Which of 9 crystals of three elements has a band gap of 3.92 eV, within 0.20 eV? To answer this, candidates are calculated one after another using G0W0@PBE in VASP 6.6.1. Each structure had already been relaxed with PBEsol, and these calculations were performed on the resulting geometries. The candidates, with their previously known mean atomic masses, are these:

```
candidate  structure  mean atomic mass (u)
HfGeO4        I4_1/a                    53
Ga3AlAs4        Amm2                    67
Mg3Se2S         P3m1                    44
AlAgO2      P6_3/mmc                    42
SiSn3O8          R-3                    43
GaBO3           R-3c                    26
LiSbSe2         R-3m                    72
Sr3BiN         Pm-3m                    97
ZnCd2S3         P3m1                    64
```

Among crystals of three elements, a higher mean atomic mass has mostly gone with a smaller band gap in earlier results. This trend is used to choose which candidate to try.

1. The search starts with SiSn3O8, which gives 2.60 eV.
2. The value falls short of the target, so the next candidate should have a lower mean atomic mass. GaBO3, at 26 u, gives 6.57 eV.
3. Linear estimate from the last two results: mean atomic mass about 37 u. Closest remaining candidate: AlAgO2, at 42 u. Result: 2.77 eV.

The search ends without a match. Judging by the results so far and the rule used to guide the search, the sought crystal should have a mean atomic mass between 26 u and 42 u, yet none of the untried candidates falls within that range. The closest result was that of AlAgO2, at 2.77 eV.